**Search among crystals of space group P2/m that contain chlorine for a specified minimum direct gap**

A minimum direct gap of 3.613 eV, within 0.200 eV, was sought among 9 crystals of space group P2/m that contain chlorine by calculating one candidate at a time with PBE+D3(BJ) in GPAW 26.7.0. Each candidate's mean atomic mass, known beforehand, is shown below.

| candidate | mean atomic mass (u) |
|---|---|
| InCuCl4 | 53.36 |
| CaMgCd2Cl8 | 47.73 |
| Ga2Te2ICl | 92.83 |
| ZnCdCl4 | 53.27 |
| ScCuCl4 | 41.72 |
| ZrTiN2Cl2 | 39.67 |
| CuSbCl4 | 54.52 |
| MgZnCl4 | 38.58 |
| CaMgCl4 | 34.36 |

Earlier results for crystals of space group P2/m that contain chlorine show that those with a higher mean atomic mass mostly have a smaller minimum direct gap. This relation was used to guide the choice of candidates.

1. A value of 3.834 eV was obtained for the first candidate, CaMgCd2Cl8.
2. A crystal with a higher mean atomic mass was needed after this high value, and ZnCdCl4, at 53.27 u, was calculated, giving 3.683 eV.

With this, the sought crystal was found after two runs in total.